For In2S3 (R-3c), we look for the strain along [0001] under uniaxial stress that brings the band gap to 1.658 eV, to within 0.005 eV, using r2SCANh calculations in VASP. Before these calculations, the crystal structures were relaxed with HSE06. For this, the options are -0.75, 0, +0.75 and +1.5 %, with nothing outside that list.

The first run, at 0 %, gives 1.630 eV. The result falls short of the target. To see which way to go, a second run at −0.75 % follows, giving 1.655 eV. Close enough to 1.658 eV, so no further runs are needed.